### Which of the crystals that contain oxygen has the wanted onset of strong absorption?

This search goes through 8 crystals that contain oxygen, calculating one onset of strong absorption at a time with TM in VASP 6.6.1, until one comes within 0.03 eV of 2.81 eV. For each candidate we already have the minimum direct gap from previous calculations:

| candidate | structure | minimum direct gap (eV) |
|---|---|---|
| ZrTiPb2O6 | P4/mmm | 1.7 |
| GeSnO3 | cubic perovskite | 2.4 |
| TiGeO3 | cubic perovskite | 2.1 |
| ZrGeO3 | cubic perovskite | 1.8 |
| HfGeO3 | cubic perovskite | 1.8 |
| Sr2ZrTiO6 | P4/mmm | 2.3 |
| GeSiO3 | cubic perovskite | 2.4 |
| Ca2ZrTiO6 | P4/mmm | 2.1 |

In earlier results for crystals that contain oxygen, the minimum direct gap and the onset of strong absorption mostly rise together, so a larger minimum direct gap points to a higher onset of strong absorption. This guides the choice. The search starts with Sr2ZrTiO6, which gives 3.23 eV. Since the result is above the target, we look for a smaller minimum direct gap. TiGeO3, at 2.1 eV, gives 2.82 eV. This crystal is the one we were looking for, so the search ends after two runs.